We are looking among 11 crystals that contain magnesium for one with a cohesive energy of 3.357 eV/atom, give or take 0.060 eV/atom. Each candidate is calculated separately with Hartree-Fock in VASP. Before these calculations, the structures had been relaxed with HSE06. Listed below is the known mean atomic mass for each of the candidates.

```
candidate  structure  mean atomic mass (u)
MgCdSe2        P-4m2                  73.7
MgTe        wurtzite                  76.0
MgCN2           R-3m                  16.1
MgGeS3           R-3                  38.6
MgGeN2          R-3m                  31.2
MgCdS2         P-4m2                  50.2
MgGeO3           R-3                  29.0
MgS         wurtzite                  28.2
MgTe       rock salt                  76.0
MgCdS2          P3m1                  50.2
MgZnS2          P3m1                  38.5
```

Earlier results for crystals that contain magnesium show that those with a higher mean atomic mass mostly have a lower cohesive energy. We use this to choose the next candidate.

For MgGeO3, the first candidate, the cohesive energy is 3.211 eV/atom.

Too low. We move to a lower mean atomic mass and take MgS, with 28.2 u, which gives 2.906 eV/atom.

MgS broke the pattern and moved away from the target. Mean atomic mass is only a guide, and we continue the search. Since that is too low, we choose MgCN2, with a lower mean atomic mass of 16.1 u, and obtain 3.374 eV/atom.

That is close enough to 3.357 eV/atom. This crystal is the answer, and the search took three runs.